To find out which pressure gives AlGaIn2O6 (P-6m2) a band gap of 2.149 eV, within 0.010 eV, we carry out a series of LDA calculations in VASP 6.6.1. Calculations are available only at the following settings: 0, 2, 4 and 8 GPa.

At 0 GPa, the first run gives 2.038 eV.
The opening run was placed at the edge of the range of settings. Its result fell short of the target, which leaves only the settings on one side to explore. Moving to 2 GPa gives 2.110 eV.
A straight line through the last two runs reaches the target at about 3.1 GPa. The nearest available setting is 4 GPa, which gives 2.181 eV.
No available setting reaches the target of 2.149 eV within the tolerance. The neighbouring settings 2 GPa and 4 GPa give results on either side of the target, but both fall outside it. The closest is 4 GPa, with 2.181 eV. A straight line between the two results would reach the target at about 3.1 GPa.